Searching crystals of space group Pm that contain sulfur for a target volume per atom

Which of 14 crystals of space group Pm that contain sulfur has a volume per atom of 23.577 Å³, within 0.200 Å³? The volume per atom is determined for one candidate at a time with UPET using PET-MAD-S 1.6.

The mean atomic mass of every candidate is already known and is listed in the following table.

| candidate | mean atomic mass (u) |
|---|---|
| Zn8Te3Se2S3 | 72.5 |
| Mg6Al3BS12 | 28.3 |
| Mg4Ga2Ag2Se7S | 64.8 |
| Cd3Sn2PbS6 | 81.2 |
| MgHg3SeS3 | 100.2 |
| Ga2In2SeS3 | 68.0 |
| Cu6MoSnS8 | 53.3 |
| CdSnPbS3 | 89.1 |
| MgZn3SeS3 | 49.4 |
| Cu4BiAs3S4 | 68.0 |
| MgZnSeS | 50.2 |
| Cd2Ag4GeSnS8 | 69.0 |
| ZnCd3TeSeS2 | 84.2 |
| MgCd3SeS3 | 67.1 |

Among crystals of space group Pm that contain sulfur, earlier results indicate that a higher mean atomic mass mostly goes together with a larger volume per atom, which served as a guide in selecting the next candidate.

Calculated first, Mg6Al3BS12 has a volume per atom of 20.010 Å³. The value lies below the target, which points to a candidate whose mean atomic mass is higher. For Cu6MoSnS8, with 53.3 u, the result is 18.776 Å³. Against expectation, Cu6MoSnS8 takes the search further from the target, showing that the mean atomic mass does not account for everything. Because the last value is too low, ZnCd3TeSeS2 is chosen next for its higher mean atomic mass of 84.2 u, yielding 26.902 Å³. The linear estimate points to a mean atomic mass of about 71.6 u, and among the crystals still available Zn8Te3Se2S3, at 72.5 u, lies closest. It gives 23.551 Å³. This value matches the target of 23.577 Å³ within the tolerance, so this crystal is the one sought.